Calculations (PBEsol, Quantum ESPRESSO) are used to find at which biaxial strain in the (001) plane the phonon-limited electron mobility at 300 K of SiO2 (rutile) equals 372 cm²/(V s), to within 4 cm²/(V s). Mobilities combine HSE06 bands (VASP) with GGA electron–phonon couplings (Quantum ESPRESSO). No settings other than 0, +0.8, +1.6 and +2.4 % can be run.

At +0.8 %, 354 cm²/(V s) is obtained.
This is too low. The direction is not known from one run, so a second run is made at +2.4 %. It gives 293 cm²/(V s).
A straight line through the last two runs reaches the target at about +0.33 %. The nearest available setting, 0 %, gives 371 cm²/(V s).
This is within the tolerance, and the search ends.